Which pressure gives Na2La2SbCl5 (I4/mmm) the mean nearest-neighbour distance we want

Take Na2La2SbCl5 (I4/mmm). Which pressure gives it a mean nearest-neighbour distance of 2.8595 Å, to within 0.0020 Å? We'll find out by running r2SCAN+D3(BJ) in VASP 6.6.1. We can't pick any setting we like. We can run at 0, 0.5, 1 and 2 GPa, and only there.

The first run is at 0 GPa, and it gives 2.8809 Å.

So far the value is too high. We know that pressure usually brings the atoms closer together. So the next setting is 0.5 GPa. It gives 2.8701 Å.

Put a straight line through those two points. The target sits at roughly 0.99 GPa. We run 1 GPa, the nearest setting, and get 2.8604 Å.

That is inside the tolerance. We end the search after three runs.